The search covers 11 films that contain oxygen, looking for an ionisation energy of 8.19 eV with a tolerance of 0.20 eV. Each candidate is calculated separately with r2SCAN in the unnamed plane-wave code. For each candidate, the band gap is known from earlier calculations and appears in the following table.

| candidate | crystal structure | film | band gap (eV) |
|---|---|---|---|
| CaMoO4(101) | I4_1/a | 4.7 Å | 4.8 |
| Zr5Ti5S2O18(100) | – | 10 Å, S at the surface | 2.7 |
| LaTaO4(010) | P2/c | 5.7 Å | 4.9 |
| LuVO4(110) | I4_1/amd | 7.5 Å | 3.0 |
| TiO2(001) | I4_1/amd | 9.6 Å | 1.8 |
| WPbO4(001) | I4_1/a | 14.9 Å | 3.6 |
| BaSrCu2O3(100) | – | 13 Å, Sr at the surface | 1.9 |
| CO2(100) | P4_12_12 | 4.0 Å | 5.4 |
| MgGeO3(10-11) | R-3 | 4.1 Å | 3.5 |
| ScGaCu2O4(11-20) | P-3m1 | 4.6 Å | 1.1 |
| Sr2Ca2Bi2O(100) | Imm2 | 9.6 Å | 0.5 |

The choice is guided by earlier results for films that contain oxygen: in these, a larger band gap mostly comes with a higher ionisation energy.

The first candidate is Sr2Ca2Bi2O(100), with an ionisation energy of 2.98 eV. The value is too low, which points to a larger band gap. The next candidate, CO2(100) at 5.4 eV, gives 8.32 eV. This crystal meets the target of 8.19 eV, so the search ends after two runs.